Sought here is the biaxial strain in the (0001) plane at which Zr2NbO6 (P-3m1) attains a density of 6.367 g/cm³, within 0.008 g/cm³, as calculated with WC in SIESTA. For this search, the permitted settings are 0, +1.2, +2.4 and +3.6 % and no others.

At 0 %, the first run gives 6.418 g/cm³. Because stretching a crystal usually lowers its density, a value that is too high calls for a move toward +2.4 %. The run there gives 6.317 g/cm³. A straight line through the last two runs reaches the target at about +1.2 %. The nearest available setting is +1.2 %, which gives 6.367 g/cm³. Since the result falls within the tolerance of the target, the search ends.

Listed in the following table are all runs, in the order they were made.

```
strain (%),density (g/cm³)
0,6.418
2.4,6.317
1.2,6.367
```